Goal: find which of 10 crystals of space group P-4m2 has a density of 4.019 g/cm³, within 0.100 g/cm³. The density is calculated for one candidate at a time with PBEsol in SIESTA 5.4.2. Known mean atomic mass of each candidate:

| candidate | mean atomic mass (u) |
|---|---|
| GaAs3N4 | 43.8 |
| Al2CS | 24.5 |
| Sc3AgAs2Te2 | 81.0 |
| AlBAs2 | 46.9 |
| ScNbO4 | 33.6 |
| Al2AsP | 40.0 |
| SiPb2C | 113.6 |
| RbScNiN2 | 43.4 |
| GeSn3 | 107.2 |
| Cd4TeSeS2 | 90.0 |

For crystals of space group P-4m2, earlier calculations found a higher density mostly where the mean atomic mass is higher. The next candidate is picked on that basis.

1. AlBAs2 is calculated first and gives 4.247 g/cm³.
2. Since the value is too high, RbScNiN2 is tried next for its lower mean atomic mass of 43.4 u. It gives 3.997 g/cm³.

Found after two runs: this crystal is within the tolerance of the target value.